**Searching among crystals of space group R-3m that contain sulfur for a crystal with a target minimum direct gap**

Which of 11 crystals of space group R-3m that contain sulfur has a minimum direct gap of 2.620 eV, within 0.100 eV? The minimum direct gap is calculated for one candidate at a time with PBE in FLEUR. Structural relaxation was not part of these runs. It had been done before, with PBEsol.

As a guide, the mean atomic mass of each candidate, already known, is listed in the following table.

```
candidate   mean atomic mass (u)
CdPbS2                     95.93
Pb5TeSe2S2                138.57
NaLaS2                     56.51
CsLaS2                     83.98
LiGaS2                     35.20
NaInS2                     50.48
Pb4SeS3                   125.49
InTlS2                     95.83
LuSF                       75.34
LuTlS2                    110.87
NaBiS2                     74.02
```

For crystals of space group R-3m that contain sulfur, earlier results suggest that the mean atomic mass and the minimum direct gap mostly move in opposite directions. Candidates with a higher mean atomic mass are therefore expected to have a smaller minimum direct gap.

The first candidate is LuSF, with a minimum direct gap of 3.132 eV. The value is too high. We move to a higher mean atomic mass and take InTlS2 (95.83 u), which gives 1.116 eV. A linear estimate from the last two results places the target near a mean atomic mass of 80.54 u. The closest remaining candidate is CsLaS2, with 83.98 u, which yields 2.611 eV. With this the search is complete. This crystal meets the target of 2.620 eV within the tolerance.